Exercise: at which biaxial strain in the (110) plane does the density of Pt (fcc) reach 21.63 g/cm³, within 0.01 g/cm³? We answer this with SOGGA calculations in VASP 6.6.1. Consider only -0.5, 0, +0.5 and +1 %, since runs at any other setting are not possible here.

The first run, at 0 %, gives 21.83 g/cm³. The value so far is too high. Since stretching a crystal usually lowers its density, the next setting is +0.5 %. It gives 21.74 g/cm³.

Drawing a straight line through the last two results puts the target near +1.11 %. The closest setting available is +1 %. It gives 21.64 g/cm³. The tolerance is satisfied, and the search is complete.